The aim of this part was to find the biaxial strain in the (001) plane at which the mean nearest-neighbour distance of Zr2FeSe2S2 (Cm) reached 2.416 Å, within 0.001 Å. To answer this, calculations were run with PBE in VASP 6.6.1. Runs were possible only at the settings -1, -0.5, 0, +0.5 and +1 %, so the calculations were limited to these values.

The search began at 0 %, with a result of 2.413 Å. At this point the value was too low. From physics, stretching a crystal usually moves its atoms apart. Following this, +0.5 % was run next and gave 2.416 Å. This met the target of 2.416 Å within the tolerance, so the search was complete.